Task: find the share of Sc replaced by Al at which YSc5N6 (P2/m) has a lattice parameter c of 7.4402 Å ± 0.0300 Å, using PET-MAD-S 1.6+D3(BJ) in UPET. Runs can be done only at 0, 20, 60, 80 and 100 %.

At 100 %, the first result is 7.2607 Å. With the starting setting at one end of the range giving too low a value, all remaining candidates lie on one side. Running 80 % gives 7.4429 Å. That meets the target 7.4402 Å within the tolerance. Search complete after two runs. Interpolation between runs puts the exact value of 7.4402 Å at about 80.3 %.